The question was which of 12 selenium vacancies in crystals that contain sulfur would give a defect formation energy of 2.11 eV, with a tolerance of 0.08 eV. Candidates were calculated one after the other with PET-OMAD-S in UPET. We started from the outward shift of the neighbours of the candidates, which earlier calculations had already provided, as given below.

| candidate | crystal structure | defect | mean outward shift of neighbours (Å) |
|---|---|---|---|
| Pb3Se2S | Immm | Se vacancy, cell of 29 atoms | −0.12 |
| Cd2SeS | P3m1 | Se vacancy, cell of 35 atoms | −0.29 |
| Zn2SeS | P3m1 | Se vacancy (site 2 of 3), cell of 35 atoms | −0.34 |
| CdPbSeS | R3m | Se vacancy, cell of 27 atoms | −0.08 |
| Zn6Se5S | P3m1 | Se vacancy (site 2 of 5), cell of 35 atoms | −0.43 |
| Pb2SeS | R-3m | Se vacancy, cell of 27 atoms | −0.14 |
| Cd3SeS2 | P3m1 | Se vacancy (site 1 of 2), cell of 35 atoms | −0.36 |
| As4Se3S3 | – | Se vacancy (site 3 of 3), sheet, cell of 29 atoms | −0.13 |
| Cd4SeS3 | P-43m | Se vacancy, cell of 31 atoms | −0.38 |
| CdHgSeS | R3m | Se vacancy, cell of 27 atoms | −0.38 |
| Sn4Se3S5 | R3m | Se vacancy, cell of 23 atoms | 0.08 |
| Cd4Se3S | Pm-3m | Se vacancy, cell of 31 atoms | 0.06 |

We used a trend seen in earlier results for selenium vacancies in crystals that contain sulfur: a larger outward shift of the neighbours mostly went with a lower defect formation energy.

First, the Se vacancy in Cd4Se3S was calculated, giving a defect formation energy of 1.85 eV. Because the last result was too low, the Se vacancy in CdPbSeS, with a smaller outward shift of the neighbours of −0.08 Å, was calculated next and gave 2.10 eV. With this result close enough to 2.11 eV, the search among the crystals was complete.